The task is to find the pressure at which the density of Ga3InSb4 (Amm2) reaches 5.75 g/cm³, within 0.02 g/cm³. This is answered by calculations with r2SCAN in the unnamed code. Calculations can be carried out only at the following settings: 0, 1, 2 and 4 GPa.

The search begins at 1 GPa, where the result is 5.64 g/cm³. It is known that pressure raises the density. As the value so far is too low, the next setting lies on the side this indicates, and the run at 4 GPa gives 5.93 g/cm³. The straight line through the two most recent results meets the target at roughly 2.1 GPa. At 2 GPa, the nearest setting available, the result is 5.74 g/cm³. The target is thus met within the tolerance, and the search concludes after three runs.